# SnPb2Se3 (P-3m1): adjusting pressure to reach a prescribed change in volume per atom

At what pressure does SnPb2Se3 (P-3m1) attain a change in volume per atom of -3.4 %, to within 0.2 %? Calculations with r2SCAN in the unnamed code are used to answer this. Within this study, a crystal can be evaluated at 1, 2, 3 and 4 GPa only.

At 1 GPa, the initial calculation yields -1.8 %. The initial calculation was made at an extreme setting and produced a value above the target. This leaves only settings on one side, and the search proceeds to 2 GPa, for which the result is -3.5 %. The target of -3.4 % is thereby met within the tolerance, and the search stops here. Exactly -3.4 % would, by interpolation between the runs, correspond to a setting of about 1.94 GPa.